Goal: find among 9 crystals of three elements one with a band gap of 1.646 eV within 0.070 eV. Candidates are calculated one after another using PBEsol in VASP 6.6.1.

The following table gives the formation energy of each candidate. All values come from earlier calculations.

| candidate | structure | formation energy (eV/atom) |
|---|---|---|
| BiSbS3 | C2 | −0.26 |
| AlCoRu | half-Heusler | 0.25 |
| Na4HgAs2 | R-3m | −0.37 |
| Hg2TeSe | R3m | −0.16 |
| Cd3HgSe4 | R3m | −0.47 |
| Mn2P2O7 | C2/m | −2.04 |
| Cs2SiF6 | Fm-3m | −3.21 |
| Pt4TeSe7 | Cm | −0.41 |
| KV2O5 | Pmmn | −2.44 |

Earlier results for crystals of three elements show a trend. Those with a higher formation energy mostly have a smaller band gap. This guides the choice of the next candidate.

Starting candidate: BiSbS3, with 0.729 eV. The value is too low, so the search moves to a lower formation energy. Pt4TeSe7 has −0.41 eV/atom, and its result is 0.000 eV. The rule of thumb fails for Pt4TeSe7. Other factors besides the formation energy matter. The search continues. Since the value falls short of the target, we turn to a crystal with a lower formation energy, Mn2P2O7 (−2.04 eV/atom). Its result is 1.645 eV. This is the crystal that was looked for. The search ends here.